For 15 sheets that contain zirconium, the aim is to find one with a band gap of 1.04 eV (tolerance 0.05 eV). The band gap was obtained one candidate at a time, using PBE+D3(BJ) in VASP 6.6.1. From earlier calculations, mean nearest-neighbour distance is available for every candidate and is given in the table below.

| candidate | form | mean nearest-neighbour distance (Å) |
|---|---|---|
| ZrHfAs2Br2 | single layer | 2.6776 |
| ZrHfTaSe6 | 2 layers | 2.6229 |
| ZrHfTeO3 | single layer | 2.1771 |
| ZrTiS6 | 2 layers | 2.2945 |
| BaZrTe6 | single layer | 3.0956 |
| ZrPtTe2Se2 | single layer | 2.6219 |
| ZrSeS | parallel, S over Se | 2.6014 |
| LaZrBr2 | 3 layers | 2.9137 |
| ZrHfTi2Se8 | single layer | 2.5901 |
| ZrHfI2N2 | single layer | 2.4514 |
| ZrHfTe2Se2 | 3 layers | 2.7351 |
| ZrHf3N4Cl4 | 2 layers | 2.3180 |
| ZrHf2S6 | single layer | 2.5422 |
| ZrSnSe2S2 | single layer | 2.6199 |
| ZrHf2Se2S4 | single layer | 2.5685 |

The choice was guided by a trend seen in earlier results for sheets that contain zirconium: a larger mean nearest-neighbour distance mostly comes with a smaller band gap. The first candidate is ZrHfAs2Br2, for which a band gap of 0.00 eV is obtained. To bring the result up, ZrTiS6 was tried, having a smaller mean nearest-neighbour distance of 2.2945 Å. It gives 0.39 eV. This is too low, so a crystal with a smaller mean nearest-neighbour distance is taken next: ZrHfTeO3, with a mean nearest-neighbour distance of 2.1771 Å. It gives 1.03 eV. The result lies within tolerance, so this is the crystal being searched for.